Here we have 13 crystals that contain potassium. We want one whose band gap is 1.773 eV, give or take 0.100 eV. The runs use LDA in GPAW 26.7.0, one candidate at a time. The crystal structures were relaxed beforehand with PBEsol.

For each candidate we already know the mean atomic mass:

```
candidate   structure  mean atomic mass (u)
K2PdBrCl3        Amm2                    53
K2BaMgP2O8      P-3m1                    31
K5Ba2Sb3       I4/mmm                    84
KLiBi2O6           R3                    56
KCrSe2            R3m                    62
KLaTi2O6         Amm2                    37
KTiBiO4        P4/nmm                    51
KTiPBr            R3m                    49
K2HgO2         I4/mmm                    62
KLiS2        P6_3/mmc                    28
K2SrCdSb2      Pmc2_1                    87
Rb2KNbO8        I-42m                    36
K2TaNbO6        Fm-3m                    45
```

Earlier results hold a useful hint for crystals that contain potassium. Those with a higher mean atomic mass tend to have a smaller band gap. So the mean atomic mass guides the search.

The first candidate is KLiBi2O6. Its band gap comes out as 0.317 eV.

This is too low. So we pick a crystal with a lower mean atomic mass: KLaTi2O6, with 37 u. It gives 1.809 eV.

The result is close enough to 1.773 eV, and the search stops here.